The aim is to find, among 12 crystals of two elements, a crystal whose density is 5.566 g/cm³ within 0.100 g/cm³. Each candidate is calculated in turn with r2SCAN+D3(BJ) in GPAW 26.7.0.

Each candidate comes with a known mean atomic mass:

```
candidate,structure,mean atomic mass (u)
GeBr4,P-43m,78.4
SrHg,CsCl type,144.1
BP,zinc blende,20.9
TiS2,CdI2 type,37.3
TiS3,P2_1/m,36.0
CsH,rock salt,67.0
SbS,P-3m1,76.9
HgBr2,Cmc2_1,120.1
TeI,Aea2,127.2
PI3,R-3,102.9
SiO2,P6_322,20.0
MgO,wurtzite,20.2
```

Earlier results for crystals of two elements link mean atomic mass and density: where the mean atomic mass is higher, the density is mostly higher. This rule guides the search.

BP comes first. Its density is 3.004 g/cm³. Since the value is too low, GeBr4 follows, with its higher mean atomic mass of 78.4 u. The result is 3.644 g/cm³. That is too low, so a crystal with a higher mean atomic mass comes next: TeI, with 127.2 u. It gives 5.575 g/cm³. Its result matches the target of 5.566 g/cm³ within the tolerance, and the search stops after three runs.